**Which biaxial strain in the (001) plane gives the wanted density for NiPt7Si5Ge3 (Pm)**

The density of NiPt7Si5Ge3 (Pm) should come to 12.11 g/cm³, within 0.02 g/cm³. I search over the biaxial strain in the (001) plane, with MACE-MPA-0 in MACE. I have no settings other than -2.4, -1.2, 0, +1.2 and +2.4 % to work with.

First run, at 0 %: 11.97 g/cm³. The value so far is too low. Since stretching a crystal usually lowers its density, I moved to −2.4 %, which gave 12.22 g/cm³. Drawing a straight line through the last two results, I expect the target at about −1.3 %. At −1.2 %, the nearest setting, the result is 12.10 g/cm³. This result is within the tolerance, so no further runs are needed.